**Searching crystals of space group Cm for a target volume per atom**

Calculations with PBEsol in VASP 6.6.1, performed for one candidate at a time, were used to find which of 11 crystals of space group Cm has a volume per atom of 22.80 Å³, within 0.70 Å³. Already known for all candidates, the mean atomic mass is shown below.

<table>
<tr><th>candidate</th><th>mean atomic mass (u)</th></tr>
<tr><td>Cd5PbTeSe2S3</td><td>95.9</td></tr>
<tr><td>ZrCrCN</td><td>42.3</td></tr>
<tr><td>Ta3Nb3AsP5</td><td>87.6</td></tr>
<tr><td>TaSi5SnC5</td><td>41.7</td></tr>
<tr><td>Ni3Sn2Bi2</td><td>118.8</td></tr>
<tr><td>Al4PN3</td><td>22.6</td></tr>
<tr><td>Al2GaSbP2</td><td>51.2</td></tr>
<tr><td>Al4B2O</td><td>20.8</td></tr>
<tr><td>AlIn6As5N2</td><td>79.9</td></tr>
<tr><td>YAlO3</td><td>32.8</td></tr>
<tr><td>Al3In3Sb4As2</td><td>88.5</td></tr>
</table>

Among crystals of space group Cm, a higher mean atomic mass has mostly gone with a larger volume per atom in earlier results. The search was guided by this relation.

With Al3In3Sb4As2 as the first candidate, the volume per atom is 29.54 Å³. Being too high, the value calls for a lower mean atomic mass. For Al2GaSbP2, with 51.2 u, the result is 22.92 Å³. This crystal is therefore the one sought, and the search ended after two runs.